Calculations with PET-OMat-S in UPET were made one candidate at a time to find which of 14 crystals that contain gold had a mean nearest-neighbour distance of 2.524 Å, with a tolerance of 0.020 Å. The table below lists the mean atomic mass of the candidates, which was known before the search began.

```
candidate      structure  mean atomic mass (u)
MgAu           CsCl type                 110.6
Ni3Au2Sn2             Cm                 115.3
Al3In3Co2CuAu         Pm                  80.4
MnIn4Au             I422                 118.5
PrAl2Au2          P4/nmm                 117.8
GaCo4AuS8          F-43m                  54.2
AuPd2               Cmcm                 136.6
Cs2Au2IBr5          Fmm2                 118.6
In2Au9Sn           P-3m1                 176.8
NiAu3Sn4            P2/m                 140.6
ZnAlAuO4             R3m                  50.5
Ga6AgAu             R-3m                  90.4
LuAuSi             P-6m2                 133.3
Zn2AuPd          Heusler                 108.5
```

Previous results had indicated that, among crystals that contain gold, a higher mean atomic mass usually meant a larger mean nearest-neighbour distance, and candidates were chosen with this in view.

A first calculation, for MnIn4Au, gave a mean nearest-neighbour distance of 2.864 Å.

Too high a value led to Al3In3Co2CuAu, whose mean atomic mass of 80.4 u was lower. The calculation gave 2.530 Å.

This crystal was therefore the one sought, and the search ended after two runs.